Among 11 crystals of space group Fdd2, I looked for one with a band gap of 1.065 eV (within 0.100 eV), calculating candidates one by one with r2SCAN in VASP. Structural relaxation was carried out separately, with PBEsol, prior to these calculations.

For guidance, the table gives the known mean atomic mass of every candidate.

| candidate | mean atomic mass (u) |
|---|---|
| Au2S3 | 98 |
| Au2O3 | 88 |
| Nb2Te2O9 | 45 |
| Ta2Te2O9 | 59 |
| NaBiS2 | 74 |
| LiFePO4 | 23 |
| Ta2Te2Se9 | 102 |
| TaNbN2 | 75 |
| ZrHfN2 | 74 |
| V2Te2O9 | 39 |
| P2O5 | 20 |

Among crystals of space group Fdd2, a higher mean atomic mass has generally gone together with a smaller band gap in earlier results. The selection here is guided accordingly. The first candidate is V2Te2O9, with a calculated band gap of 2.322 eV. That is too high, so the next candidate should have a higher mean atomic mass: Nb2Te2O9, at 45 u. It gave 3.187 eV. For Nb2Te2O9, the outcome departed from the target instead of approaching it, indicating that the mean atomic mass is only a rough guide. Since the result is above the target, I chose a crystal with a higher mean atomic mass, namely TaNbN2 (75 u), which gave 0.000 eV. A linear estimate from the last two points places the target near a mean atomic mass of 65 u. The closest remaining candidate is Ta2Te2O9, at 59 u, which yielded 3.161 eV. Since the result is above the target, I chose a crystal with a higher mean atomic mass, namely NaBiS2 (74 u), which gave 1.074 eV. The result agrees with 1.065 eV, which identifies this crystal as the one sought.